Which of 16 crystals of space group I-42m has a formation energy of -3.458 eV/atom, to within 0.100 eV/atom? Each candidate is calculated in turn with PBEsol in CP2K. For reference, the table below lists the volume per atom of every candidate from previous calculations.

| candidate | volume per atom (Å³) |
|---|---|
| ZrHf2TiO8 | 10.707 |
| ZnGa2SiN4 | 10.931 |
| ZnGa2SnN4 | 12.633 |
| HfZnGa2N4 | 12.408 |
| Ag3PTe4 | 30.435 |
| Ga4SbAs3 | 24.666 |
| ZrHf3O8 | 10.887 |
| Rb2KNbO8 | 16.140 |
| MnAg2GeTe4 | 25.497 |
| ZrHf2TiSe8 | 23.055 |
| ZrHf2SnO8 | 11.149 |
| Rb3NbO8 | 16.884 |
| Au3PTe4 | 29.919 |
| AlCd2AgSe4 | 26.596 |
| KHf2BiO6 | 13.312 |
| Al4SbAs3 | 24.999 |

The choice is guided by earlier results for crystals of space group I-42m: in these, the formation energy is mostly higher where the volume per atom is larger.

Ga4SbAs3 is tried first and gives -0.239 eV/atom.

As the result is too high, the search moves to a smaller volume per atom, choosing ZrHf2TiO8 (10.707 Å³). This gives -3.508 eV/atom.

This is the crystal that matches -3.458 eV/atom, so the search finishes here.